Search over strain along [1-100] under uniaxial stress for In6WO12 (R-3), target uniaxial stress -0.927 GPa within 0.200 GPa, using r2SCAN in VASP. The settings are limited to -1, -0.5, +0.5 and +1 %.

Run 1, at +1 %, gives 1.588 GPa.

So far the value is too high. It is known that more stretching needs more tensile stress, so the next run uses -0.5 % and gives -0.791 GPa. The target of -0.927 GPa is met within tolerance, so the search stops here.